### Control of minimum direct gap in Au2C2SN2O (Pm) by biaxial strain in the (001) plane

For Au2C2SN2O (Pm), the biaxial strain in the (001) plane is sought at which the minimum direct gap equals 2.070 eV to within 0.005 eV. Each run uses LDA in VASP 6.6.1. The crystal structures were relaxed beforehand with HSE06+D3. The available settings are limited to 0, +1, +2 and +3 %.

At 0 %, the first run yields 2.030 eV. The value from the first run, at the end of the range, is too low. The search therefore continues on the one remaining side with +1 %, which yields 2.055 eV. A straight line through the last two runs reaches the target at about +1.6 %. The nearest available setting is +2 %, which gives 2.082 eV. Between the adjacent settings +1 % and +2 % the result crosses 2.070 eV, but neither run is within the tolerance. Of the two, +2 % comes closest with 2.082 eV. Interpolating linearly, the target would be reached near +1.6 %.

All runs from this section are summarized below in chronological order.

```
strain (%),minimum direct gap (eV)
0,2.030
1,2.055
2,2.082
```